Locating the pressure that yields a desired density for MoPBr (P-6m2)

The aim is a density of 6.88 g/cm³ (tolerance 0.02 g/cm³) for MoPBr (P-6m2), to be reached by varying the pressure. Calculations use PBE+D3(BJ) in GPAW 26.7.0. The accessible settings are restricted to 0, 1.5, 3 and 6 GPa.

We start at 0 GPa and obtain 6.42 g/cm³. The value obtained so far is too low. It is known that pressure raises the density, so the search moves to 3 GPa and obtains 6.66 g/cm³. From a straight line through the last two runs, the target lies near 5.7 GPa. Running at the nearest setting, 6 GPa, yields 6.87 g/cm³. The search is complete after three runs, since this value matches the target within the tolerance.